Screening films that contain phosphorus by ionisation energy

Our aim was to identify, among 14 films that contain phosphorus, a crystal with an ionisation energy of 5.60 eV to within 0.08 eV. Each candidate's ionisation energy was calculated in turn with PBEsol in VASP. The structures used here were relaxed beforehand with PBE. For each of the candidates, the band gap is available from previous calculations, as shown below.

```json
[
  {"candidate": "BP(11-20)", "crystal structure": "R-3m", "film": "9.7 Å", "band gap (eV)": 0.32},
  {"candidate": "In3SbP2(100)", "crystal structure": "I-4m2", "film": "6.6 Å", "band gap (eV)": 0.19},
  {"candidate": "ZnGeAsP(11-20)", "crystal structure": "R3m", "film": "8.0 Å", "band gap (eV)": 0.24},
  {"candidate": "Al2GaIn2P5(11-20)", "crystal structure": "R3m", "film": "6.0 Å", "band gap (eV)": 0.62},
  {"candidate": "K3P(0001)", "crystal structure": "P6_3/mmc", "film": "10.1 Å", "band gap (eV)": 0.26},
  {"candidate": "AlInP2(11-20)", "crystal structure": "R3m", "film": "10.1 Å", "band gap (eV)": 1.08},
  {"candidate": "MgSiP2(010)", "crystal structure": "Pna2_1", "film": "12.1 Å", "band gap (eV)": 1.64},
  {"candidate": "Al2Ga3P5(11-20)", "crystal structure": "R3m", "film": "5.8 Å", "band gap (eV)": 0.48},
  {"candidate": "B6As2PN3(10-10)", "crystal structure": "P31m", "film": "13.4 Å", "band gap (eV)": 0.25},
  {"candidate": "B2PN(11-20)", "crystal structure": "P3m1", "film": "8.7 Å", "band gap (eV)": 0.78},
  {"candidate": "AlPO4(001)", "crystal structure": "P2_1", "film": "4.5 Å", "band gap (eV)": 5.49},
  {"candidate": "Si2P2O(010)", "crystal structure": "Cmc2_1", "film": "12.7 Å", "band gap (eV)": 0.98},
  {"candidate": "CaCuP(11-20)", "crystal structure": "P6_3/mmc", "film": "8.1 Å", "band gap (eV)": 0.72},
  {"candidate": "ZnSiAsP(11-20)", "crystal structure": "R3m", "film": "7.8 Å", "band gap (eV)": 0.15}
]
```

For films that contain phosphorus, previous results indicate that the ionisation energy tends to be higher where the band gap is larger, and the choice of the next candidate followed this trend.

We began with Si2P2O(010) and obtained an ionisation energy of 5.25 eV. The result was too low. We therefore chose a candidate with a larger band gap, AlInP2(11-20) with 1.08 eV, and obtained 5.47 eV. With the value below the target, we moved to MgSiP2(010), whose band gap of 1.64 eV is larger, and found 5.62 eV. With this result the sought crystal had been found, and no further candidates were examined.